Task: find the biaxial strain in the (0001) plane at which the mean nearest-neighbour distance of GaBN2 (P3m1) reaches 1.635 Å, within 0.001 Å. Calculations with LDA in SIESTA. Runs are available only at -2, -1, 0, +1 and +2 %.

First run at 0 % gives 1.647 Å. -2 % was chosen next because stretching a crystal usually moves its atoms apart and the value so far is too high. It gives 1.635 Å. That meets the tolerance. No further runs needed.